### Finding the biaxial strain in the (001) plane at which ZnTe (zinc blende) reaches a target mean nearest-neighbour distance

Calculations with Stillinger-Weber in LAMMPS were used to determine the biaxial strain in the (001) plane at which ZnTe (zinc blende) attains a mean nearest-neighbour distance of 2.625 Å, within 0.001 Å. Within this study, runs can be made at -3.6, -2.4, -1.2 and 0 % and at no other setting.

A first calculation at 0 % results in 2.642 Å.

At this stage the result was too high. It is known that stretching a crystal usually moves its atoms apart, so -2.4 % was chosen next, giving 2.625 Å. Since this result is within the tolerance, no further runs were needed. In total, the search took two runs.